Calculations with PBE, run in CP2K 2026.2, are used to find the strain along [110] under uniaxial stress at which ZrHfGe2O8 (I-4) has a minimum direct gap of 4.023 eV to within 0.004 eV. No settings other than -1, -0.5, 0, +0.5 and +1 % are available for calculation.

The search starts at 0 %, which gives 3.994 eV. This is too low, and one run does not show which way to move, so a second run is made at +1 %. It gives 3.929 eV.

By a linear estimate the target lies at about -0.45 %. The nearest setting is -0.5 %, and it returns 4.016 eV. The direction is right, the step too small. A run further on, at -1 %, yields 4.026 eV. That meets the target of 4.023 eV within the tolerance, and the search stops after four runs.